Calculations with r2SCAN, performed with the unnamed plane-wave code, are used to establish at which biaxial strain in the plane normal to [001] the volume per atom of KNbO3 (cubic perovskite) comes to 12.55 Å³ within 0.03 Å³. The settings open to calculation are restricted to -0.99, -0.15, 0, +0.66 and +1.98 %.

A value of 12.76 Å³ results from the first run, at 0 %. The value obtained so far is too high. Since stretching a crystal usually gives it more volume, the next run is made at -0.15 %, which gives 12.73 Å³. A straight line drawn through the last two points meets the target at about -1.05 %. The next run is carried out at the nearest available setting, -0.99 %, with the result 12.56 Å³. The target of 12.55 Å³ is reached at -0.99 %, where 12.56 Å³ is found, and the search is concluded after three runs.